### Worked example: finding the biaxial strain in the (0001) plane at which GaCuS2 (P3m1) reaches a chosen density

The task: find the biaxial strain in the (0001) plane at which GaCuS2 (P3m1) has a density of 4.291 g/cm³, give or take 0.009 g/cm³. Each trial is a PBE+D3 calculation run in GPAW. Keep in mind that results can be obtained for -3, -2, -1 and 0 % only, so those are the settings we can check.

We start at -2 %. The result is 4.415 g/cm³. The value so far is too high. Since stretching a crystal usually lowers its density, the next setting should be -1 %. It gives 4.353 g/cm³. A linear estimate from the last two runs puts the target at roughly 0.0 %. The nearest setting we can use is 0 %, which gives 4.292 g/cm³. This is within the tolerance, so the search ends here.